Target for this search: a density of states near the Fermi level of 0.358 states/eV per atom for ZrTa2N3 (P-62m), within 0.003 states/eV per atom, set by choosing the thickness of a film with (10-10) faces. The runs are done with optB88-vdW in CP2K. All structures come from an earlier relaxation with PBE. At present, the calculations can be carried out at 4.6, 9.2, 13.7 and 18.3 Å only.

The first run, at 18.3 Å, gives 0.350 states/eV per atom.

Too low at the extreme setting means the remaining settings are all on one side. The next run uses 9.2 Å and returns 0.376 states/eV per atom.

Next, 13.7 Å is chosen because it lies between 9.2 Å and 18.3 Å, whose results enclose the target. It gives 0.357 states/eV per atom.

Here the result falls within the tolerance around the target 0.358 states/eV per atom, and the search ends.